### Tuning the mean nearest-neighbour distance of CdGeAs2 (Aem2) by biaxial strain in the (100) plane

Target: mean nearest-neighbour distance of 2.464 Å for CdGeAs2 (Aem2), within 0.001 Å. Setting to vary: biaxial strain in the (100) plane. Calculations with PET-MAD-S 1.6 in UPET. The available settings are -0.8, 0, +0.8 and +1.6 %. Nothing in between can be run.

Initial setting +0.8 %. Got 2.469 Å.

So far the value is too high. We know that stretching a crystal usually moves its atoms apart. That points to -0.8 %, which gives 2.460 Å.

A line through the last two points hits the target near -0.09 %. Closest option is 0 %. Got 2.464 Å.

Close enough to 2.464 Å. Search done after three runs.